The transverse strain of GaN (zinc blende) should come to -0.300 %, within 0.040 %. The question is which strain along [110] under uniaxial stress achieves this. Runs with PBEsol in ABINIT 10.8.3 are used to find out. Only -1.6, -0.8, +0.8 and +1.6 % can be used. Other settings are not available for runs.

First run: at -1.6 %, the value is 0.404 %.
The value so far is too high. It is known that a crystal that is stretched in one direction usually shrinks across it. The next setting is therefore +0.8 %. It gives -0.204 %.
The value moved toward the target but stopped short. So the next run goes further, to +1.6 %. The result is -0.412 %.
No available setting reaches -0.300 % within the tolerance. The target lies between the results of +0.8 % and +1.6 %, which are neighbours. Of these, +0.8 % is closer, at -0.204 %. The line joining the two results meets the target at about +1.17 %.